At what biaxial strain in the (001) plane does the density of LuYTa2O8 (C2) reach 8.73 g/cm³, within 0.02 g/cm³? We answer this with r2SCAN calculations in VASP 6.6.1. The settings open to us are limited to -2.4, -1.2, 0, +1.2 and +2.4 %.

At 0 % the result is 8.62 g/cm³.

Stretching a crystal usually lowers its density, as is well established. With the value too low, the search moves to −2.4 % and obtains 8.85 g/cm³.

From the last two runs, a linear estimate gives roughly −1.1 %. The run at −1.2 %, the closest available, yields 8.74 g/cm³.

That is within the tolerance of the target, so the search stops here.